Among 12 crystals of space group P3m1 that contain silver, one with a net spin moment per atom of 1.461 μB within 0.030 μB is sought. Candidates are calculated one after another using PBE in VASP.

Each candidate's mean nearest-neighbour distance has been determined in earlier calculations. The values are as follows.

| candidate | mean nearest-neighbour distance (Å) |
|---|---|
| Co10NiAg | 2.4572 |
| Co5NiAg6 | 2.6175 |
| Co2AgIr | 2.5306 |
| Co3Ag2Ru | 2.5363 |
| AlCoAg | 2.5478 |
| Al3CoAg2 | 2.6170 |
| Co5Ag6Ir | 2.6237 |
| Ni3CuAg2 | 2.5718 |
| Co2AgRu | 2.5127 |
| CoCuAg | 2.5792 |
| NiAg2Pt | 2.6819 |
| Co5CuAg6 | 2.6272 |

Earlier calculations on crystals of space group P3m1 that contain silver indicate that mean nearest-neighbour distance and net spin moment per atom mostly move in opposite directions: a larger mean nearest-neighbour distance usually accompanies a smaller net spin moment per atom. The candidates are chosen accordingly.

1. The initial calculation, for Co5Ag6Ir, yields 0.739 μB.
2. The value lies below the target. The search therefore moves to Co2AgRu, with a smaller mean nearest-neighbour distance of 2.5127 Å, and obtains 0.769 μB.
3. As the result falls short of the target, the next candidate has a smaller mean nearest-neighbour distance. This is Co10NiAg, at 2.4572 Å, which gives 1.451 μB.

With its result inside the tolerance, this crystal is the one sought, and no further candidates are examined.